# Which of the crystals of 5 elements has the wanted effective electron mass

The search covers 11 crystals of 5 elements and seeks an effective electron mass of 1.406 mₑ, within 0.030 mₑ. Each step is one LDA calculation in CP2K 2026.2.

Known band gaps of the candidates, from earlier calculations:

| candidate | band gap (eV) |
|---|---|
| AlGaIn2AsP3 (Amm2) | 0.68 |
| ZrSi2GeSn2N8 (Pm) | 1.80 |
| AlGa3TeSeS2 (P1) | 1.26 |
| ZrSi2GeN4O2 (P1) | 3.29 |
| Sc4SbAs3Te4Se8 (R3m) | 0.31 |
| Sc2SbAsTe2Se4 (Pm) | 0.34 |
| AlGa2In3Se3S3 (Cm) | 0.63 |
| RbKAlAgF6 (F-43m) | 2.83 |
| Zn2CdHgSeS3 (Pm) | 0.36 |
| Zr2Si2GeSnN8 (Pm) | 1.96 |
| KCdCO3F (P-6m2) | 1.83 |

Since earlier results for crystals of 5 elements mostly pair a larger band gap with a larger effective electron mass, the search is guided by the band gap.

Starting with RbKAlAgF6, the calculation gives 0.643 mₑ. Too low, so next a crystal with a larger band gap: ZrSi2GeN4O2, at 3.29 eV. It gives 1.412 mₑ. The search is over: this is the crystal sought. Total: two runs.